## Search over strain along [010] under uniaxial stress for a target volume per atom of SnSeS (C2/m)

It is to be determined at which strain along [010] under uniaxial stress the volume per atom of SnSeS (C2/m) is 24.10 Å³, with a tolerance of 0.02 Å³. PET-OMat-S+D3(BJ) calculations in UPET are used for this. Calculations can be carried out only at the following settings: -2, -1, 0, +1 and +2 %.

A first run was made at 0 %, giving 24.35 Å³. The value obtained so far is too high. Since stretching a crystal usually gives it more volume, the next run is made with -1 %, which gives 24.22 Å³. A straight line through the last two runs reaches the target at about -1.9 %. The nearest available setting, -2 %, was run next and gave 24.09 Å³. As the target is reached within the tolerance, the search is stopped. Three runs were made in all.